The question is which of 11 crystals that contain arsenic has a minimum direct gap of 1.6 eV, to within 0.1 eV. The minimum direct gap is calculated for one candidate at a time with PBE+D3 in SIESTA. The crystal structures had been relaxed beforehand with PBEsol.

Each candidate's mean atomic mass is already on hand and is given in the table below.

\begin{tabular}{lrr}
\hline
candidate & structure & mean atomic mass (u) \\
\hline
Al5GaAs6 & Pmm2 & 54.51 \\
Al3In2As5 & C2 & 68.52 \\
Al3InSb2As2 & C2 & 73.64 \\
Ga5SbAs4 & Cm & 77.01 \\
Ba2CaAs2 & Cmc2\_1 & 92.92 \\
AlIn2SbAs2 & Imm2 & 88.04 \\
GaBSbAs & R3m & 69.30 \\
AlGa2AsP2 & P3m1 & 50.55 \\
Ga4As3P & Pm & 66.83 \\
Al3AsP2 & P3m1 & 36.30 \\
Ga5SbAs4 & Imm2 & 77.01 \\
\hline
\end{tabular}

As a guide: in earlier results for crystals that contain arsenic, a higher mean atomic mass usually came with a smaller minimum direct gap. A first run on Ga5SbAs4 (Imm2) returns a minimum direct gap of 0.2 eV. The value falls short, so we pick Al3AsP2, with a lower mean atomic mass of 36.30 u. Result: 2.5 eV. On a straight line through the last two results, the target would lie at a mean atomic mass of roughly 52.23 u. Among the remaining candidates AlGa2AsP2 comes closest, with 50.55 u. It gives 1.6 eV. That matches the target of 1.6 eV. Search closed after three runs.